At which biaxial strain in the (110) plane does the density of Li3Hg (Fm-3m) reach 5.07 g/cm³, within 0.01 g/cm³? To answer this, we ran MACE-MPA-0 calculations in MACE 0.3.16. We only have calculations at -0.8, 0, +0.8 and +1.6 %, so those are the settings to choose from.

We start at 0 %, which gives 5.20 g/cm³. The value so far is too high. Since stretching a crystal usually lowers its density, the next setting to try is +1.6 %, which gives 5.07 g/cm³. This is close enough to the target of 5.07 g/cm³, and the search ends after two runs.